### Search for a specified formation energy among crystals that contain molybdenum

The task is to identify which of 12 crystals that contain molybdenum has a formation energy of -1.480 eV/atom, within 0.090 eV/atom. The formation energy is calculated for one candidate at a time with PBEsol in VASP. The following table summarises the mean nearest-neighbour distance of the candidates, taken from earlier calculations.

```
candidate,structure,mean nearest-neighbour distance (Å)
RuMo,R-3m,2.73
TaNbMo2,Cmm2,2.70
V2MoSnO8,Immm,1.95
Ti4MoN3,P6_3/mmc,2.17
MoC,zinc blende,2.01
NbMo3N4,P-3m1,2.17
Mg14GaMo,Amm2,2.99
TiMoN,C2,2.03
W3MoSi8,Immm,2.59
ReMo3,P4/mmm,2.70
WMoO6,P2_1/c,1.90
Ba2WMoO8,I-4,1.94
```

Earlier results for crystals that contain molybdenum show that those with a larger mean nearest-neighbour distance mostly have a higher formation energy. This guides the choice of the next candidate.

The first candidate is V2MoSnO8, whose formation energy comes out as -2.106 eV/atom. With the result too low, a candidate with a larger mean nearest-neighbour distance is selected, namely Ti4MoN3 at 2.17 Å. It yields -1.465 eV/atom. The search is therefore complete, with this crystal as the result after two runs.